Our aim is a mean nearest-neighbour distance of 2.4573 Å for AlGa2In2P5 (R3m), within 0.0010 Å. The setting to vary is the biaxial strain in the (0001) plane, and each run is a GFN1-xTB calculation in tblite. Runs can be done at -3.6, -2.4, -1.2 and 0 %, but not at any setting in between or beyond.

At -3.6 %, the first result is 2.4321 Å.

Physics helps here: stretching a crystal usually moves its atoms apart. As the current value is too low, we move to -2.4 %. The result is 2.4434 Å.

A linear estimate from the last two runs points to about -0.9 %. We use -1.2 %, the nearest setting we can run, and obtain 2.4516 Å.

A straight line through the last two runs reaches the target at about -0.4 %. The nearest available setting is 0 %, which gives 2.4573 Å.

This lies within the tolerance, and we stop here after four runs.